### Finding a target formation energy among crystals that contain barium

Among 14 crystals that contain barium, we looked for one with a formation energy of -2.4770 eV/atom, within 0.0900 eV/atom. The formation energy was calculated with MACE-MPA-0 in MACE 0.3.16, candidate by candidate.

We started from earlier results. The table gives the volume per atom for each candidate.

<table>
<tr><th>candidate</th><th>structure</th><th>volume per atom (Å³)</th></tr>
<tr><td>BaTaNO2</td><td>P4/mmm</td><td>14.27</td></tr>
<tr><td>Ba3ZnO</td><td>Pm-3m</td><td>33.34</td></tr>
<tr><td>BaCa3Pd2O6</td><td>C2</td><td>15.01</td></tr>
<tr><td>BaMg2Sb2</td><td>P-3m1</td><td>32.69</td></tr>
<tr><td>Ba4HfTi2SnO12</td><td>I4/mmm</td><td>13.90</td></tr>
<tr><td>BaAgBi</td><td>P6_3/mmc</td><td>33.64</td></tr>
<tr><td>Ba2LaIrO6</td><td>R-3</td><td>16.20</td></tr>
<tr><td>Ba2LuTaO6</td><td>P4/mmm</td><td>15.20</td></tr>
<tr><td>Ba3HfGeO7</td><td>I4mm</td><td>15.30</td></tr>
<tr><td>BaSrPb2O6</td><td>P4/mmm</td><td>16.10</td></tr>
<tr><td>Ba2LaCu2BiO7</td><td>Pmm2</td><td>15.68</td></tr>
<tr><td>Ba2GaSbO6</td><td>P4/mmm</td><td>13.88</td></tr>
<tr><td>BaSrZrSnO6</td><td>Pmmm</td><td>14.67</td></tr>
<tr><td>BaSrTiRuO6</td><td>P4_2/mmc</td><td>12.90</td></tr>
</table>

The choice followed earlier results for crystals that contain barium. In these, the formation energy was mostly higher where the volume per atom was larger.

A first calculation on Ba4HfTi2SnO12 gave a formation energy of -3.0672 eV/atom.

Below the target. A crystal with a larger volume per atom was needed. We took Ba2LaIrO6 (16.20 Å³), which gave -2.4501 eV/atom.

This was the one. It met the target of -2.4770 eV/atom, and the search ended after two runs.